Determination of the pressure at which HgO2 (Pa-3) attains a prescribed volume per atom

The pressure at which the volume per atom of HgO2 (Pa-3) attains 13.147 Å³, to within 0.070 Å³, is to be determined. For this purpose, calculations are carried out with r2SCAN using the unnamed plane-wave code. The settings open to calculation are restricted to 0, 5, 10 and 15 GPa.

A value of 12.724 Å³ results from the first run, at 10 GPa. Because the current result is too low and pressure lowers the volume per atom, the search proceeds to 0 GPa. The value found there is 13.774 Å³. If the last two runs are joined by a straight line, the target is reached at about 6.0 GPa. The nearest setting that can be used is 5 GPa, where the value is 13.181 Å³. This is within the tolerance, and the search ends.